The question is at which pressure the density of SrHfP2 (R-3m) reaches 6.41 g/cm³, within 0.01 g/cm³. I answer it with LDA calculations in VASP 6.6.1. I can run the calculations at 0, 0.5, 1, 1.5 and 2 GPa and at no other settings.

I start at 0 GPa and get 6.38 g/cm³.

The value so far is too low. Since pressure raises the density, I move to 0.5 GPa, which gives 6.41 g/cm³.

That is within the tolerance, and the search stops here.